Using VASP with rev-vdW-DF2, we search for the biaxial strain in the (001) plane at which the band gap of Ge4TeSe2S (Pm) equals 0.648 eV within 0.020 eV. Calculations are possible at -2, -1, 0, +1 and +2 %, but not at any setting in between.

The first calculation is made at -2 % and gives 0.251 eV.

At the extreme setting the value is too low. With no setting further out to try, the search has to continue on the opposite side, and 0 % is the next candidate. Its result is 0.648 eV. As this falls within the tolerance, we stop the search, having made two runs in total.